## Search over uniaxial strain along z for a target volume per atom of ZnGeAs2 (chalcopyrite)

For ZnGeAs2 (chalcopyrite), I searched for the uniaxial strain along z that brings the volume per atom to 22.03 Å³ ± 0.03 Å³. All runs used PBEsol in the unnamed code. The available settings are limited to -3, -2.25, -1.5, -0.75 and 0 %, and I have no runs at any other value.

I began with a run at 0 %, which gave 22.36 Å³. At this point the result is too high. I know that stretching a crystal usually gives it more volume, so the next setting to try is −1.5 %. It gave 22.02 Å³. The result lies within the tolerance of the target, so no further runs are needed. By interpolation between the runs, the value would equal 22.03 Å³ at about −1.456 %.